At which biaxial strain in the (0001) plane does the phonon-limited electron mobility at 300 K normal to the strained plane of ZnO (wurtzite) reach 265.0 cm²/(V s), within 1.0 cm²/(V s)? Calculations with PBEsol in Quantum ESPRESSO can answer this. The mobility also draws on other calculations: HSE06 bands from VASP, and GGA electron–phonon couplings from Quantum ESPRESSO. Runs were possible at a fixed set of settings only. These were -2.25, -1.5, -0.75 and 0 %.

At -2.25 %, the calculation gives 293.3 cm²/(V s).

The first run sat at one end of the range of settings, and its value was too high. That leaves only settings on one side. The next run uses -0.75 %. It gives 276.1 cm²/(V s).

A linear estimate from the last two results points to about +0.22 %. We run the closest setting, 0 %, and get 264.7 cm²/(V s).

That meets the target of 265.0 cm²/(V s), so the search is over.